One by one, 11 crystals of four elements are calculated with Stillinger-Weber in LAMMPS, with the goal of finding a Debye temperature of 185 K within 4 K.

The volume per atom of every candidate is already known from earlier calculations and is collected below.

```
candidate    structure  volume per atom (Å³)
Zn3HgTe2Se2         Pm                 26.65
Cd4Hg4SeS7          Pm                 25.34
Cd3HgSe3S          R3m                 27.05
Zn3CdTe2Se2       P3m1                 26.67
Cd2HgTe2Se       I-4m2                 31.70
Cd12TeSe2S9       P31m                 25.99
Zn3HgTeSe3          Cm                 25.44
ZnCd5SeS5         P3m1                 24.41
Zn3CdSeS3           Pm                 21.85
Cd6TeSe4S         P3m1                 28.15
ZnCdHg2S4         Amm2                 23.66
```

For crystals of four elements, earlier results indicate that the Debye temperature is mostly lower where the volume per atom is larger. This relation helps in choosing which candidate to try.

We begin with ZnCd5SeS5, for which the calculation gives 324 K.

As the value is too high, the next candidate should have a larger volume per atom. For Cd6TeSe4S, with 28.15 Å³, the calculation gives 248 K.

Drawing a straight line through the two most recent results, the target corresponds to a volume per atom of roughly 31.25 Å³. Of the candidates left, Cd2HgTe2Se (31.70 Å³) is nearest, and its result is 185 K.

This crystal is therefore the one being looked for, and the search stops.